In this example we search among 10 films with (100) faces that contain silicon. The goal is a work function of 3.94 eV, within 0.04 eV. We run PBE calculations in VASP, one candidate after another. Before we start, let us look at what is known. Earlier calculations provide the mean nearest-neighbour distance of each candidate. The table lists them.

| candidate | crystal structure | film | mean nearest-neighbour distance (Å) |
|---|---|---|---|
| Pt2SiGe(100) | Pmn2_1 | 9.1 Å | 2.434 |
| Co2NiSi6(100) | I4/mmm | 5.7 Å | 2.305 |
| ZrTiSi2(100) | Pmn2_1 | 7.5 Å | 2.506 |
| YPt2Si2(100) | P4/nmm | 6.3 Å | 2.545 |
| LaIrSi3(100) | I4mm | 8.6 Å | 2.533 |
| ScNbSi2(100) | Pmn2_1 | 9.2 Å | 2.517 |
| Pd2SiGe(100) | Pmn2_1 | 7.0 Å | 2.434 |
| NiIrSi2(100) | Pmn2_1 | 3.5 Å | 2.245 |
| LaPt2SiGe(100) | P4/nmm | 4.4 Å | 2.553 |
| HfTiMo2Si4(100) | – | 8 Å, Hf at the surface | 2.462 |

Earlier results for films with (100) faces that contain silicon show a trend. Those with a larger mean nearest-neighbour distance mostly have a smaller work function. We use this to guide our choice. First we calculate ZrTiSi2(100). The result is 3.71 eV. This result is too low. So we pick a crystal with a smaller mean nearest-neighbour distance. We choose Pt2SiGe(100), whose mean nearest-neighbour distance is 2.434 Å. It gives 4.81 eV. This result is too high. So we pick a crystal with a larger mean nearest-neighbour distance. We choose HfTiMo2Si4(100), whose mean nearest-neighbour distance is 2.462 Å. It gives 4.01 eV. After three runs, the search has not found the crystal it was looking for. The search rule and the results so far both point to a mean nearest-neighbour distance between 2.462 Å and 2.506 Å. We checked the remaining candidates against this range. None of them falls inside it. For comparison, the closest result was 4.01 eV, for HfTiMo2Si4(100).